Target: a density of 5.1 g/cm³ for ZnCd3S4 (Cm), within 0.1 g/cm³. The setting varied is share of Zn replaced by Hg, and the density is calculated with PBEsol using VASP 6.6.1. Runs are available only at 0, 33.3, 66.7 and 100 %.

At 0 %, the starting point, the result is 4.7 g/cm³.

The first run used the setting at one end of the range, and its value came out too low. Only settings on one side remain, so 33.3 % is next. It gives 5.0 g/cm³.

That meets the target: at 33.3 %, the result is 5.0 g/cm³, after two runs in total.